Using the unnamed code with r2SCAN, runs at several values of the pressure are made until the lattice parameter b of RuP2 (Pnnm) is within 0.01 Å of 5.83 Å. Runs are available only at the following settings: 0, 4, 8 and 12 GPa.

The search starts at 0 GPa, which gives 5.90 Å.
So far the result is too high. It is known that pressure usually shortens the lattice parameters, which points the search toward 4 GPa. That run gives 5.87 Å.
A straight line through the last two runs reaches the target at about 9.3 GPa. The nearest available setting is 8 GPa, which gives 5.84 Å.
This is close enough to 5.83 Å, so no further runs are needed.